Tuning the lattice parameter c of Zr2Nb3C2N3 (R3m) by pressure

At which pressure does Zr2Nb3C2N3 (R3m) have a lattice parameter c of 38.8673 Å, within 0.0200 Å? This is determined with r2SCAN calculations in VASP. The answer must come from runs at 0, 3, 6 and 12 GPa, since these are the only settings that can be computed.

At 6 GPa, the result is 38.7386 Å. The value is too low. Since pressure usually shortens the lattice parameters, the next run uses 0 GPa, which gives 38.9873 Å. The last two runs, joined by a straight line, meet the target at roughly 2.9 GPa. The next run is at 3 GPa: 38.8610 Å. The target is met within the tolerance, which ends the search.